This section determines the strain along [001] under uniaxial stress at which the density of SrSi6N8 (Imm2) reaches 3.509 g/cm³, within 0.006 g/cm³, using PBEsol calculations in VASP. Calculations are available only at the settings -4.5, -3, -1.5 and 0 %.

The opening run is made at 0 % and gives 3.463 g/cm³.

Physical reasoning fixes the next step. The present value is too low, and stretching a crystal usually lowers its density, so the search continues with -1.5 %, giving 3.496 g/cm³.

The direction was correct but the change too small. A run further on, at -3 %, yields 3.528 g/cm³.

The search concludes without success. The target of 3.509 g/cm³ lies between the values for the adjacent settings -3 % and -1.5 %, and both miss it by more than the tolerance. The closer value, 3.496 g/cm³, belongs to -1.5 %. A linear estimate puts the required setting at about -2.1 %.